**Screening crystals that contain tungsten for a target density of states near the Fermi level**

We search 15 crystals that contain tungsten for a density of states near the Fermi level of 0.758 states/eV per atom, within 0.020 states/eV per atom. One candidate is calculated at a time, with r2SCAN in VASP. The structures used here come from an earlier relaxation with PBE.

For all candidates, the mean atomic mass is known in advance:

```json
[
  {"candidate": "Rh3W (P6_3/mmc)", "mean atomic mass (u)": 123.1},
  {"candidate": "NiW3 (Cu3Au type)", "mean atomic mass (u)": 152.6},
  {"candidate": "W2Si3Ge (P4mm)", "mean atomic mass (u)": 87.4},
  {"candidate": "HfAlWC (R3m)", "mean atomic mass (u)": 100.3},
  {"candidate": "WMoN2 (Imm2)", "mean atomic mass (u)": 77.0},
  {"candidate": "Ta2W2C3N (Fmm2)", "mean atomic mass (u)": 97.5},
  {"candidate": "Cr2WMoN4 (P3m1)", "mean atomic mass (u)": 55.0},
  {"candidate": "Cd2RhW (Heusler)", "mean atomic mass (u)": 127.9},
  {"candidate": "WMoSb2 (P-6m2)", "mean atomic mass (u)": 130.8},
  {"candidate": "HfTiWN3 (P3m1)", "mean atomic mass (u)": 75.4},
  {"candidate": "ZrHfNb2WN5 (Imm2)", "mean atomic mass (u)": 70.9},
  {"candidate": "AlRu2W (P4/mmm)", "mean atomic mass (u)": 103.2},
  {"candidate": "HfTi3WC5 (R3m)", "mean atomic mass (u)": 56.6},
  {"candidate": "Ta2W3 (Fmmm)", "mean atomic mass (u)": 182.7},
  {"candidate": "WTeSe6 (R-3)", "mean atomic mass (u)": 98.2}
]
```

For crystals that contain tungsten, earlier results link the two properties. Those with a higher mean atomic mass mostly have a higher density of states near the Fermi level. The next candidate is chosen on this basis.

First we calculate WMoN2. The density of states near the Fermi level is 0.516 states/eV per atom. This falls short. The next candidate, Ta2W2C3N, has a higher mean atomic mass of 97.5 u. Its result is 0.363 states/eV per atom. The result for Ta2W2C3N moved away from the target, against the rule of thumb. So mean atomic mass is not all that counts. The search goes on. Since the value is too low, the search turns to a higher mean atomic mass, choosing WMoSb2 (130.8 u). It gives 0.429 states/eV per atom. Too low. We pick a candidate with a higher mean atomic mass, NiW3 (152.6 u). The result is 0.751 states/eV per atom. This is the one that was looked for. The search stops after four runs.